# Adjusting biaxial strain in the (001) plane to set the mean nearest-neighbour distance of CdCu2SnSe4 (I-42m)

The aim was a mean nearest-neighbour distance of 2.466 Å for CdCu2SnSe4 (I-42m), with a tolerance of 0.001 Å, reached by varying the biaxial strain in the (001) plane. All runs were done in the unnamed code at the r2SCAN level. Runs were available for -2.4, -1.6, -0.8 and 0 %, and only for these.

The search began at 0 %, which gave 2.471 Å. -1.6 % was run next and gave 2.461 Å. It lay on the side indicated by physics, since stretching a crystal usually moves its atoms apart and the value so far had been too high. A linear estimate from the last two runs put the target at about -0.80 %. The run was made at -0.8 %, the closest setting available, and gave 2.466 Å. The result lay within the tolerance of the target, so no further runs were made.